## Which of the crystals of three elements has the wanted mean nearest-neighbour distance

Problem: which of 10 crystals of three elements has a mean nearest-neighbour distance of 1.6648 Å, within 0.0300 Å? The mean nearest-neighbour distance is calculated with r2SCAN in VASP, one candidate at a time.

Known in advance is the mean atomic mass of every candidate:

```json
[
  {"candidate": "CoCu2Ag2 (R3m)", "mean atomic mass (u)": 80.4},
  {"candidate": "MnCrSe2 (P4/mmm)", "mean atomic mass (u)": 66.2},
  {"candidate": "GaInN2 (Pna2_1)", "mean atomic mass (u)": 53.1},
  {"candidate": "VMo3N4 (P2/m)", "mean atomic mass (u)": 49.4},
  {"candidate": "Hg4Te3Se (P3m1)", "mean atomic mass (u)": 158.0},
  {"candidate": "Ba2HfO4 (I4/mmm)", "mean atomic mass (u)": 73.9},
  {"candidate": "Ir3TeSe5 (Cm)", "mean atomic mass (u)": 122.1},
  {"candidate": "GaAl3As4 (Pmm2)", "mean atomic mass (u)": 56.3},
  {"candidate": "Zn2AlPd (F-43m)", "mean atomic mass (u)": 66.0},
  {"candidate": "HfSi2O6 (C2)", "mean atomic mass (u)": 36.7}
]
```

For crystals of three elements, earlier results suggest that a higher mean atomic mass mostly comes with a larger mean nearest-neighbour distance. The candidates are picked with this in mind.

Candidate one, Ba2HfO4, has a mean nearest-neighbour distance of 2.2592 Å.

Above the target: a lower mean atomic mass is needed, and VMo3N4, at 49.4 u, gives 2.1217 Å.

The result lies above the target, so HfSi2O6, whose mean atomic mass is lower at 36.7 u, is tried. It gives 1.6515 Å.

Here the crystal meets the target of 1.6648 Å, and no further candidates need checking.